The search covers 11 crystals that contain aluminium. Sought: a minimum direct gap of 7.8 eV within 0.2 eV, calculated with G0W0@r2SCAN in VASP, one candidate per run. All structures had been relaxed with PBEsol prior to the calculations. Each candidate's mean atomic mass is already available:

```
candidate    structure  mean atomic mass (u)
AlGa2Ag3O6        C2/m                    49
AlBN2             P3m1                    16
NbAlO4        P2_12_12                    31
AlGa2Au3O6        C2/m                    71
LaScAl2O6        P-3m1                    33
Al2BAs3           Imm2                    48
LaAl2BiO6        P-3m1                    50
Na2AlH4ClO4     P4/nmm                    15
AlGaAsP           Pmm2                    51
AlGa2Cu3O6        C2/m                    38
Li3AlGa2O6       P-31m                    24
```

Guide for the search: in crystals that contain aluminium, earlier results pair a higher mean atomic mass mostly with a smaller minimum direct gap. Starting with Li3AlGa2O6, the minimum direct gap comes out as 7.3 eV. A lower mean atomic mass should raise the result. Candidate AlBN2 (16 u) gives 6.9 eV. Contrary to the expected trend, AlBN2 ends up further from the target. The mean atomic mass does not account for everything. Being below the target, this result points to a crystal with a lower mean atomic mass. Na2AlH4ClO4, whose mean atomic mass is 15 u, gives 7.8 eV. That matches the target within tolerance. The search ends with this crystal.